Which of the crystals of space group P3m1 has the wanted density

There are 14 crystals of space group P3m1 to choose from. We want one whose density is 2.91 g/cm³, to within 0.30 g/cm³. The density is calculated for each candidate in turn, with VASP at the PBEsol level. We list the mean atomic mass of each candidate, which is already known.

| candidate | mean atomic mass (u) |
|---|---|
| MgHgS2 | 72 |
| InAuTe2 | 142 |
| Zn5CdSe2S4 | 60 |
| Ga2InN3 | 49 |
| MgCd5Te6 | 113 |
| Si3GeO8 | 24 |
| ScGa2InO6 | 40 |
| HgCdTe2 | 142 |
| ZrHfN2 | 74 |
| ZrSi3Ge4 | 58 |
| In2CO | 64 |
| CuRh | 83 |
| Ti3Nb2W3N8 | 62 |
| Si9Ge2C | 34 |

The choice is guided by earlier results for crystals of space group P3m1. They show that a higher mean atomic mass mostly comes with a higher density.

For ScGa2InO6, the first candidate, we get 5.67 g/cm³. Too high. We move to a lower mean atomic mass and try Si3GeO8 (24 u). The result is 2.19 g/cm³. The last two results suggest, by a straight line, a mean atomic mass of about 27 u. Among those left, Si9Ge2C is nearest with 34 u. It yields 3.00 g/cm³. The result is close enough to the target. So this crystal is the one we wanted.